# Selecting from crystals of space group Pmm2 by refractive index

Which of 10 crystals of space group Pmm2 has a refractive index of 2.10, to within 0.04? To answer this, the refractive index is calculated for one candidate at a time, with PBE in VASP 6.6.1.

The table below lists the minimum direct gap of each candidate, taken from earlier calculations.

```
candidate   minimum direct gap (eV)
CdPbTeSe                       1.33
BaSrHfPbO6                     1.54
Mg2ScTaO6                      2.83
Sr2HfTiO6                      2.91
BaSrTiPbO6                     1.49
Cs2TaNbO6                      2.68
Ba2TaBiO6                      2.36
YScIn2N4                       1.37
ZnPbSeS                        1.42
Sr2ScTaO6                      1.71
```

Within crystals of space group Pmm2, earlier calculations suggest that a larger minimum direct gap usually comes with a lower refractive index. That tendency guides which candidate is tried next. We start with ZnPbSeS. Its refractive index is 2.81. Since the value exceeds the target, the next candidate should have a larger minimum direct gap. This is Cs2TaNbO6, at 2.68 eV, which yields 2.00. The last two results, taken on a straight line, point to a minimum direct gap of about 2.52 eV. We therefore take Ba2TaBiO6, whose minimum direct gap of 2.36 eV is nearest, and obtain 2.15. The search ends here without a match. Judging by the results so far and the rule that guided the search, the crystal sought should have a minimum direct gap between 2.36 eV and 2.68 eV, yet none of the candidates still untried falls in that range. The closest result was that of Ba2TaBiO6, at 2.15.